# Biaxial strain in the (001) plane as a control on the mean nearest-neighbour distance of La2CuPdSb4 (P-4m2)

Using PBEsol in VASP 6.6.1, the biaxial strain in the (001) plane is varied until the mean nearest-neighbour distance of La2CuPdSb4 (P-4m2) lies within 0.0040 Å of 2.9504 Å. The available settings were limited to -3, -1.5, 0, +1.5 and +3 %.

The first run, at 0 %, gives 2.9297 Å.

It is known that stretching a crystal usually moves its atoms apart. With the current value too low, this points to +1.5 %, and the result there is 2.9481 Å.

That result lies close enough to 2.9504 Å, so no further run is needed.